Which crystal should we pick? The candidates are 9 films that contain tellurium. The goal is an ionisation energy of 5.44 eV, within 0.03 eV. We compute the ionisation energy of each candidate separately, with PBEsol in the unnamed plane-wave code. We already know the mean nearest-neighbour distance of every candidate from earlier calculations. Here they are.

| candidate | crystal structure | film | mean nearest-neighbour distance (Å) |
|---|---|---|---|
| LiTa2AgTe6(010) | C2/m | 3.7 Å | 2.719 |
| La2SbTe3(100) | P4/nmm | 8.8 Å | 3.088 |
| ZnHgTeSe(11-20) | P3m1 | 4.3 Å | 2.481 |
| Ga10Hg5Te4Se6(010) | – | 9 Å, Te at the surface | 2.589 |
| Zn4CdTeSe4(100) | Imm2 | 8.2 Å | 2.439 |
| GaInTe5(100) | I-4 | 11.9 Å | 2.692 |
| Mg5Zn5Te6S4(110) | – | 11 Å, S at the surface | 2.479 |
| CdCu2SiTe4(100) | I-42m | 12.2 Å | 2.529 |
| Zn3Hg2TeS4(11-20) | – | 8 Å, Te at the surface | 2.368 |

Among films that contain tellurium, a larger mean nearest-neighbour distance mostly goes with a lower ionisation energy. This guides our choice. First up: GaInTe5(100). We get an ionisation energy of 5.35 eV. With the result below the target, the search moved to Ga10Hg5Te4Se6(010), whose mean nearest-neighbour distance is smaller at 2.589 Å, and obtained 4.76 eV. The value for Ga10Hg5Te4Se6(010) went the wrong way. A rule of thumb is only a tendency. Clearly the mean nearest-neighbour distance is not the whole story. We keep searching. Since the value is too low, a crystal with a smaller mean nearest-neighbour distance is chosen next. This is Zn3Hg2TeS4(11-20), with 2.368 Å, and it gives 5.53 eV. Fit a straight line to the last two points. The target falls at a mean nearest-neighbour distance of roughly 2.394 Å. We pick Zn4CdTeSe4(100) (2.439 Å), the nearest one left. We get 5.42 eV. That is our crystal. In total we made four runs.